The task is to find, among 16 crystals that contain cerium, one with a mean nearest-neighbour distance of 3.285 Å, give or take 0.020 Å. Each candidate is calculated in turn with PBE in CP2K.

The following table lists the known mean atomic mass of each candidate:

```
candidate	mean atomic mass (u)
Ce2ZrO6 (P-3m1)	51.9
CeZr3 (Cu3Au type)	103.4
Ce2ZrO6 (Immm)	51.9
CeFeCoGe2 (I-4m2)	80.0
CeSeO (half-Heusler)	78.4
CeHf3O8 (Pm-3m)	67.0
CeSO (half-Heusler)	62.7
CeO2 (fluorite)	57.4
CeRu2Si2 (I4/mmm)	79.7
Ce2ZrO6 (I4/mmm)	51.9
CeRh2P2 (P4/nmm)	81.6
CeYCo4Si4 (C2/m)	57.7
CeCo2Si2 (I4/mmm)	62.8
Ce3HfO8 (Pm-3m)	60.6
Ce3ZrO8 (P4/mmm)	53.3
CeO2 (I4_1/amd)	57.4
```

Past calculations on crystals that contain cerium point to a trend. A higher mean atomic mass mostly comes with a larger mean nearest-neighbour distance. This guides the choice of candidates.

The first candidate is Ce2ZrO6 (Immm). Its mean nearest-neighbour distance comes out at 2.265 Å. The result is too low. The next pick is CeZr3, with a higher mean atomic mass of 103.4 u. It returns 3.281 Å. This crystal matches 3.285 Å closely enough. The search is over.